# The mean nearest-neighbour distance of In2AsP (P3m1) as a function of the biaxial strain in the (0001) plane

At what biaxial strain in the (0001) plane does the mean nearest-neighbour distance of In2AsP (P3m1) come to 2.585 Å, within a tolerance of 0.001 Å? This is settled by calculations at the GFN1-xTB level in tblite 0.8.0. Calculations are, however, available only at -1, 0, +1 and +2 %, so the answer must be drawn from these settings alone.

At 0 %, the calculation yields 2.592 Å. -1 % is the setting taken next. The reasoning is straightforward: the value is at present too high, and stretching a crystal usually moves its atoms apart. At -1 % the calculation gives 2.585 Å. The target of 2.585 Å is thereby met to within the tolerance, and the search stops here.